# The volume per atom of LiAl (Fd-3m) as a function of strain along [110] under uniaxial stress, and where it hits the target

The aim is to find the strain along [110] under uniaxial stress at which LiAl (Fd-3m) has a volume per atom of 15.38 Å³, to within 0.02 Å³. The runs use LDA in SIESTA 5.4.2. The settings available for the runs are -2, -1, 0, +1 and +2 %, and no others.

First setting: +1 %. Result: 15.42 Å³. Because stretching a crystal usually gives it more volume and the current value is too high, the next setting to try is 0 %. This yields 15.33 Å³. The target of 15.38 Å³ lies between the results for 0 % and +1 %, which are neighbouring settings, but neither result is within the tolerance. The closest is +1 %, with 15.42 Å³. A straight line between the two results reaches the target at about +0.6 %.